# Search among crystals that contain gallium for a target mean nearest-neighbour distance

Among 10 crystals that contain gallium, the one with a mean nearest-neighbour distance of 2.793 Å, within 0.030 Å, is sought. The mean nearest-neighbour distance is calculated with PBE+D4 in VASP for one candidate at a time.

Known values of the mean atomic mass for the candidates are collected in the table below.

| candidate | mean atomic mass (u) |
|---|---|
| GaAuTeSe (P4/mmm) | 118 |
| Ga2SeS (P-6m2) | 63 |
| GaIn2As3 (Imm2) | 87 |
| Al2GaCu2 (P3m1) | 50 |
| AlGaIn2O6 (P-6m2) | 42 |
| GaInSe3 (R3m) | 84 |
| Ga3InAs2P2 (Fmm2) | 67 |
| AlGa2P3 (P3m1) | 43 |
| GaAlN2 (Pmc2_1) | 31 |
| GaAlSb2 (P-4m2) | 85 |

The choice of candidates is guided by earlier results for crystals that contain gallium, in which a higher mean atomic mass mostly goes with a larger mean nearest-neighbour distance. As the first candidate, AlGa2P3 is calculated, and its mean nearest-neighbour distance comes out as 2.354 Å. This result is below the target, so a crystal with a higher mean atomic mass is taken next: GaAlSb2, whose mean atomic mass is 85 u. It gives 2.655 Å. A higher mean atomic mass is sought in the next candidate because the last result lies below the target. This leads to GaIn2As3, with 87 u, which gives 2.522 Å. The result for GaIn2As3 moved away from the target, contrary to the rule of thumb, which shows that the mean atomic mass is not the only factor. The search is continued. A higher mean atomic mass is sought in the next candidate because the last result lies below the target. This leads to GaAuTeSe, with 118 u, which gives 2.783 Å. This is within the tolerance around the target of 2.793 Å, so this crystal is the one sought. The search is ended after four runs.